Screening crystals that contain titanium by Debye temperature

Which of 12 crystals that contain titanium has a Debye temperature of 455 K, within 20 K? We calculate the Debye temperature for one candidate at a time, with PET-OMat-S in UPET.

For each candidate, earlier calculations provide the mean nearest-neighbour distance. We list these values below.

| candidate | mean nearest-neighbour distance (Å) |
|---|---|
| TiCo4W (F-43m) | 2.47 |
| TiTaV2C4 (C2/m) | 2.10 |
| Ti4Co4NiRu (P4/mmm) | 2.54 |
| ZrTiSiGe (Pmmm) | 2.70 |
| Ti2SiC (Pmn2_1) | 2.18 |
| TiCrAlC (P6_3mc) | 2.18 |
| TiNi3Ir3W (Pmm2) | 2.62 |
| Ba2HfTiO6 (P4mm) | 2.16 |
| TiCrWN3 (P3m1) | 2.09 |
| TiCo2MoSi2 (Pmc2_1) | 2.37 |
| TiW2 (I4/mmm) | 2.72 |
| TiCoNi3Si10 (R3m) | 2.34 |

The choice follows a trend from earlier results for crystals that contain titanium: a larger mean nearest-neighbour distance mostly comes with a lower Debye temperature.

TiNi3Ir3W goes first. It gives 400 K. The value falls short. We choose Ti4Co4NiRu, whose mean nearest-neighbour distance of 2.54 Å is smaller. The calculation yields 451 K. That matches the target of 455 K, and we stop here after two runs.